This section describes a search among 13 crystals of space group P4/mmm for a Debye temperature of 624.88 K, with a tolerance of 20.00 K. Calculations are performed with r2SCAN in VASP 6.6.1, one candidate at a time. The volume per atom of each candidate, known from earlier calculations, is listed below.

```
candidate	volume per atom (Å³)
KHf2BiO6	13.648
ScInN2	12.121
TaRh	15.675
GeSnTe2	29.552
ZrHfCN	12.250
HfTaC2	11.711
GeSnS2	22.199
TiNbN2	10.180
CsGeI2F	33.666
GeSnSe2	24.759
Pt2SeS	16.997
ZrNbCN	11.697
TaPd	16.108
```

For crystals of space group P4/mmm, it is known from earlier results that a larger volume per atom is mostly accompanied by a lower Debye temperature. This trend is used to select the next candidate. For GeSnS2, the first candidate, the calculated Debye temperature is 320.69 K. A smaller volume per atom is sought in the next candidate because the last result lies below the target. This leads to TiNbN2, with 10.180 Å³, which gives 747.45 K. A linear estimate from the last two results places the target near a volume per atom of 13.632 Å³. The closest remaining candidate is KHf2BiO6, at 13.648 Å³, which yields 459.65 K. From the last two results, a linear estimate points to a volume per atom of roughly 11.657 Å³. Among those left, ZrNbCN is closest with 11.697 Å³. It returns 718.22 K. Drawing a straight line through the last two points, the target should sit near a volume per atom of 12.401 Å³. ZrHfCN is nearest among those left, with 12.250 Å³, and comes out at 634.94 K. This is within the tolerance around the target of 624.88 K, so this crystal is the one sought. The search is ended after five runs.